**Mean nearest-neighbour distance of NbW2MoS8 (P3m1) as a function of biaxial strain in the (0001) plane**

We look for the biaxial strain in the (0001) plane that brings the mean nearest-neighbour distance of NbW2MoS8 (P3m1) to 2.412 Å (tolerance 0.001 Å), calculating with PBE+D3(BJ) in GPAW. Settings available for runs: -1, 0, +1 and +2 %. Intermediate values are not covered.

A first run at 0 % yields 2.419 Å. So far the result is too high. It is known that stretching a crystal usually moves its atoms apart, so −1 % is the next setting to try. It gives 2.412 Å. With this result inside the tolerance, the search is complete.